Determination of the biaxial strain in the (100) plane at which Si4SnC5 (I-4m2) attains a specified in-plane stress

Calculations with PET-MAD-S 1.6 in UPET 0.3.1 are used to establish the biaxial strain in the (100) plane that gives Si4SnC5 (I-4m2) an in-plane stress of 3.64 GPa, to within 0.70 GPa. Only the settings -1.5, -0.75, +0.75 and +1.5 % can be used for runs.

Starting at +1.5 %, the calculation yields 6.93 GPa.

A value that is too high has been obtained up to this point. Given that more stretching needs more tensile stress, the next run is made at +0.75 %. The result is 3.53 GPa.

The result agrees with the target, 3.64 GPa, to within the tolerance. The search is therefore stopped.

Interpolation between the calculated points places exactly 3.64 GPa at roughly +0.774 %.